Lattice parameter c of CdSiN2 (R3m) as a function of pressure

The lattice parameter c of CdSiN2 (R3m) was to be brought to 17.11 Å, within 0.01 Å, by choice of the pressure. The runs used rSCAN in VASP. Runs were possible only at the following settings: 0, 4, 8 and 16 GPa.

The search began at 0 GPa, which gave 17.19 Å. Because pressure usually shortens the lattice parameters and the value so far was too high, the setting 8 GPa was tried next. It gave 17.03 Å. The last two runs, joined by a straight line, met the target near 4.0 GPa. The next run used 4 GPa, as near as was available, and gave 17.11 Å. With this the target was reached within the tolerance. The search took three runs in total.